# Among crystals that contain niobium, a crystal with the wanted longitudinal speed of sound

The task is to find, among 10 crystals that contain niobium, a crystal whose longitudinal speed of sound lies within 0.100 km/s of 5.810 km/s. Candidates are calculated one after the other with PET-OMAD-S in UPET 0.3.1.

The following table lists the mean nearest-neighbour distance of each candidate, taken from earlier calculations.

| candidate | mean nearest-neighbour distance (Å) |
|---|---|
| NbReSi4 (C2/m) | 2.62 |
| NbV2B6 (R-3m) | 1.93 |
| Li3NbTe3S (R3m) | 2.45 |
| ZrHf2Nb2N5 (R3m) | 2.22 |
| NbN (rock salt) | 2.19 |
| Zr3Ta2Nb2N7 (R3m) | 2.21 |
| NbAlCu2 (Heusler) | 2.62 |
| HfNbSi4 (F222) | 2.59 |
| NbCu (P4/mmm) | 2.74 |
| NbWO5 (Amm2) | 1.91 |

Since earlier results for crystals that contain niobium show that those with a larger mean nearest-neighbour distance mostly have a lower longitudinal speed of sound, the mean nearest-neighbour distance of each candidate offered a guide to where its longitudinal speed of sound would lie.

The search starts with NbWO5, which gives a longitudinal speed of sound of 6.861 km/s. This is too high, so a crystal with a larger mean nearest-neighbour distance is next: Zr3Ta2Nb2N7, whose mean nearest-neighbour distance is 2.21 Å. It gives 6.658 km/s. The result is too high. Turning to a larger mean nearest-neighbour distance, the next candidate is Li3NbTe3S (2.45 Å), which gives 2.081 km/s. According to a straight line through the last two results, a mean nearest-neighbour distance of about 2.25 Å should meet the target. The closest of the remaining crystals is ZrHf2Nb2N5, with 2.22 Å, which gives 6.534 km/s. The search stops without a match. Based on the values obtained so far, a suitable crystal would need a mean nearest-neighbour distance from 2.22 Å to 2.45 Å, and no remaining candidate has one in that range. Of the crystals computed, ZrHf2Nb2N5 came nearest, with 6.534 km/s.